Search over strain along [11-20] under uniaxial stress for a prescribed volume per atom of BaTiO3 (R3m)

Target: volume per atom of BaTiO3 (R3m) equal to 13.65 Å³, tolerance 0.01 Å³. Variable: strain along [11-20] under uniaxial stress. Method: BEEF-vdW. Program: VASP 6.6.1. Runs are available only at the following settings: 0, +0.75, +1.5 and +2.25 %.

First run: setting +0.75 %, result 13.61 Å³. The current result is too low. It is known that stretching a crystal usually gives it more volume. Accordingly, +2.25 % is chosen next. Result: 13.74 Å³. A straight line through the last two runs reaches the target at about +1.21 %. The nearest available setting is +1.5 %, which gives 13.65 Å³. The tolerance is met. No further runs are made.